The goal is an effective hole mass of 3.45 mₑ, within 0.07 mₑ, among 11 crystals that contain aluminium. We calculate candidates one by one with LAK in VASP.

For each candidate, we already know the minimum direct gap from previous calculations. The table collects these values.

```
candidate	minimum direct gap (eV)
Al3GaSbAs3 (Ima2)	1.0
Lu2NbAlO7 (Cm)	4.4
TiAlAu (half-Heusler)	1.1
AlGa6Sb7 (Imm2)	0.4
AlSb (wurtzite)	1.4
AlP (wurtzite)	3.3
Al2InAsP2 (P3m1)	1.9
AlGa3Sb4 (Cm)	0.4
Al5AsP4 (I-4m2)	2.4
YAl2GaN4 (Cm)	3.4
AlInAs2 (P-4m2)	1.4
```

For crystals that contain aluminium, earlier results link a larger minimum direct gap to a larger effective hole mass in most cases, and we pick candidates accordingly.

First comes AlGa6Sb7, with a result of 0.06 mₑ. Since the value is too low, we try Lu2NbAlO7, which has a larger minimum direct gap (4.4 eV). It gives 3.46 mₑ. This crystal meets the target of 3.45 mₑ, so the search ends after two runs.